Which of these 12 crystals that contain rubidium has a band gap on the k-point mesh of 1.9 eV, within 0.1 eV? I calculate the band gap on the k-point mesh one candidate at a time, with PBE+U in VASP 6.6.1. A gap below 0.1 eV counts as zero.

Earlier calculations give the formation energy of each candidate:

| candidate | structure | formation energy (eV/atom) |
|---|---|---|
| Rb2Fe3GeF12 | C2/m | -2.79 |
| RbSrVO3 | Cmce | -2.45 |
| Cs2RbFeF6 | Fm-3m | -2.95 |
| Rb2NiF5 | Cmcm | -2.52 |
| Rb2KGdCl6 | Fm-3m | -2.49 |
| Rb2CaMnF6 | P4/mmm | -3.38 |
| CsRb2Fe3F9 | P6_3/mmc | -2.78 |
| RbMn3As5O19 | Cm | -1.69 |
| Rb3Mn2FeF9 | P6_3/mmc | -2.94 |
| RbK2NiF6 | I4/m | -2.63 |
| Rb2Mn3Ge5O14 | P1 | -2.11 |
| RbV3O6F | R-3 | -2.47 |

Among crystals that contain rubidium, a higher formation energy has mostly gone with a smaller band gap on the k-point mesh in earlier results. This guides my choice.

First candidate: Rb3Mn2FeF9. Result: 3.4 eV.

That is above the target. Next is RbV3O6F, with a higher formation energy of -2.47 eV/atom. Result: 1.4 eV.

The last two results, joined by a straight line, point to a formation energy of about -2.59 eV/atom. I pick RbK2NiF6, at -2.63 eV/atom, and get 2.4 eV.

Linear estimate: the target lies near a formation energy of -2.55 eV/atom. The closest remaining candidate is Rb2NiF5 (-2.52 eV/atom), which gives 1.9 eV.

This crystal fits, which ends the search.